Which of 14 carbon-doped crystals that contain nitrogen has a substitution energy of 1.7 eV, within 0.1 eV? To find out, the substitution energy is calculated with MACE-MPA-0 in MACE 0.3.16, one candidate at a time.

The table below gathers the change in volume per atom of each candidate, taken from earlier calculations.

```
candidate	crystal structure	defect	change in volume (%)
Al4P3N	P-43m	C-doped, cell of 32 atoms	-3.487
Hf3Pb3N8	Imm2	C-doped, cell of 28 atoms	0.543
HfTaNb2N4	P3m1	C-doped, cell of 32 atoms	0.318
AlGa2N3	P3m1	C-doped, +4.5% biaxial strain in the (0001) plane, cell of 24 atoms	0.175
YScAl4N6	Cm	C-doped, cell of 36 atoms	0.694
HfTi3N2	Amm2	C-doped, cell of 24 atoms	0.732
Al6P5N	P31m	C-doped, cell of 36 atoms	-2.912
B2PN	P-4m2	C-doped, cell of 32 atoms	-2.820
Ge2SiN4	I-42d	C-doped, cell of 28 atoms	0.701
ZrHf2TiN4	Pmmm	C-doped, cell of 32 atoms	0.262
Sc3GeN2	P6_3/mmc	C-doped, cell of 36 atoms	0.646
Hf5N4	R-3m	C-doped, cell of 36 atoms	0.216
Cu2NF	P-4m2	C-doped, cell of 32 atoms	-0.499
CrN	I4/mmm	C-doped, cell of 32 atoms	-1.128
```

The choice is guided by a trend seen in earlier results for carbon-doped crystals that contain nitrogen: those with a larger change in volume per atom mostly have a higher substitution energy as well. The first candidate is C-doped HfTi3N2, and its substitution energy comes out at 2.0 eV. Being too high, the result points towards a smaller change in volume per atom, so C-doped ZrHf2TiN4 is tried next. Its change in volume per atom is 0.262 %, and it yields 1.2 eV. Drawing a straight line through the two latest results suggests a change in volume per atom of roughly 0.556 %. The nearest remaining candidate is C-doped Hf3Pb3N8, at 0.543 %, which yields 2.9 eV. A straight line through the last two results puts the target at a change in volume per atom of about 0.345 %. Of the crystals left, C-doped HfTaNb2N4 comes closest with 0.318 %, and it gives 1.7 eV. This result is close enough to the target of 1.7 eV, which makes this crystal the one sought.